# Finding the biaxial strain in the (110) plane that gives InAs (zinc blende) a chosen volume per atom

The question here is at which biaxial strain in the (110) plane the volume per atom of InAs (zinc blende) reaches 29.7 Å³, within 0.1 Å³. I answered it with AM05 calculations in SIESTA 5.4.2. Results can be computed for 0, +1, +2 and +3 %, but not for any other setting.

The first run, at 0 %, gives 28.9 Å³. So far the result is too low. Since stretching a crystal usually gives it more volume, the next setting should be +1 %. The run with +1 % gives 29.3 Å³.

I drew a straight line through the last two results. It meets the target at about +2.0 %. The nearest setting is +2 %, which gives 29.7 Å³. The target of 29.7 Å³ is met within the tolerance. The search took three runs.